The question is which of 13 crystals that contain sulfur has a density of 8.2 g/cm³, within 0.2 g/cm³. The density is calculated for one candidate at a time with SCAN+rVV10 in VASP 6.6.1.

The mean atomic mass is already known for every candidate and is listed below.

```
candidate,structure,mean atomic mass (u)
Li2MgSiSe3S,Cm,42
MgGaInS4,R3m,48
Al2S3,I4_1md,30
AsS,zinc blende,53
AsS,NiAs type,53
AsS,wurtzite,53
Pb2SeS,P-4m2,131
Ge2SeS,R-3m,64
Cd2HgSeS2,Imm2,95
PtS2,CdI2 type,86
Cd5HgSe2S4,P3m1,87
CdS,P3_221,72
HgPtS2,P3m1,115
```

Earlier results for crystals that contain sulfur show that those with a higher mean atomic mass mostly have a higher density, which helps guide the choice of the next candidate. The first candidate is Ge2SeS, and its density comes out at 5.2 g/cm³. As the result lies below the target, the search continues with HgPtS2, where the mean atomic mass is higher at 115 u, and obtains 8.3 g/cm³. That matches the target of 8.2 g/cm³, and the search ends after two runs.